**Search among crystals of space group Cm for a set formation energy**

Which of 13 crystals of space group Cm has a formation energy of −0.61 eV/atom, within 0.10 eV/atom? We calculate the formation energy one candidate at a time with MACE-MPA-0+D3(BJ) in MACE.

Earlier calculations give the mean nearest-neighbour distance of each candidate:

| candidate | mean nearest-neighbour distance (Å) |
|---|---|
| GaAlN2 | 1.91 |
| ZrTiPb2O6 | 2.04 |
| GaAlAs2 | 2.46 |
| Ga2In2Sb3As | 2.61 |
| GaAlSb2 | 2.65 |
| GaAlP2 | 2.36 |
| Al2In2PN3 | 2.02 |
| Ti2SnPb3O9 | 2.04 |
| ScAl2InSe6 | 2.49 |
| ScTaNbAlO8 | 1.91 |
| Mn2CuAsSe4 | 2.43 |
| In2SeS | 2.57 |
| Al5GaAs4P2 | 2.40 |

For crystals of space group Cm, earlier results link a larger mean nearest-neighbour distance to a higher formation energy in most cases. Candidates are picked with this in mind. First, ScAl2InSe6: the result is −0.94 eV/atom. Too low. The next choice is In2SeS, whose mean nearest-neighbour distance of 2.57 Å is larger, and its result is −0.56 eV/atom. The result is close enough to −0.61 eV/atom, and this crystal completes the search.